## Search for a target effective electron mass among crystals that contain germanium

The search seeks, among 11 crystals that contain germanium, one with an effective electron mass of 0.14 mₑ to within 0.01 mₑ, calculating each candidate in turn with LDA in VASP. Before these calculations, the structures were relaxed with PBE. For each candidate, the band gap from earlier calculations is as follows.

| candidate | structure | band gap (eV) |
|---|---|---|
| NaGeI3 | P2_1/m | 2.18 |
| Ge2SnN4 | Cc | 0.61 |
| SiGe3N4O2 | P1 | 3.03 |
| ZrHfGe2O8 | P2 | 3.23 |
| SiGeSnN4 | Cm | 1.16 |
| SiGeN2O | Cc | 3.56 |
| RbGeI3 | P2_1/m | 2.20 |
| Ba6SiGeO10 | I-42m | 2.92 |
| ZrHfGe2O8 | Cmm2 | 2.18 |
| SiGe3C2S2O2 | P1 | 1.71 |
| Si3Ge3N8 | C2 | 2.60 |

In earlier results for crystals that contain germanium, those with a larger band gap mostly showed a larger effective electron mass. Candidates are chosen with this in mind.

The first candidate, ZrHfGe2O8 (Cmm2), gives an effective electron mass of 0.45 mₑ. To lower the result, SiGeSnN4, with a smaller band gap of 1.16 eV, is calculated next: 0.20 mₑ. A straight line through the last two results puts the target at a band gap of about 0.92 eV. Of those left, Ge2SnN4 comes nearest (0.61 eV) and gives 0.13 mₑ. It is thus the crystal sought, found after three runs.